How the ionisation energy of TeO3 (Pnma) depends on thickness of a film with (100) faces: status of the search

The question for TeO3 (Pnma) is at which thickness of a film with (100) faces its ionisation energy reaches 8.27 eV, within 0.03 eV. I am answering it with PBE calculations in GPAW 26.7.0. Runs are possible only at 5.3, 7.9, 10.6 and 13.2 Å, so the answer has to come from these settings.

At 10.6 Å I get 8.91 eV. This is too high. One run does not tell me which direction to go, so I made a second run at 13.2 Å, which gives 8.92 eV. The last step went the wrong way. The next run, at 7.9 Å on the opposite side, gives 8.89 eV. I kept going in the same direction, to 5.3 Å, since the last step was not large enough. This gave 8.28 eV. That is close enough to the target of 8.27 eV, and the search ends here.